We look for the biaxial strain in the (100) plane that brings the in-plane stress of HfO2 (C2/m) to -4.383 GPa, to within 0.500 GPa, with r2SCAN calculations run in VASP 6.6.1. Runs can be done only at -1.6, -0.8, +0.8 and +1.6 %.

We start at +1.6 % and obtain 4.533 GPa. The current result is too high. Because more stretching needs more tensile stress, the step goes to -0.8 %. It gives -2.341 GPa. The linear estimate from the last two runs is about -1.51 %, so the next run is at -1.6 %, the closest available setting: -4.725 GPa. The result is close enough to -4.383 GPa, and the search ends here.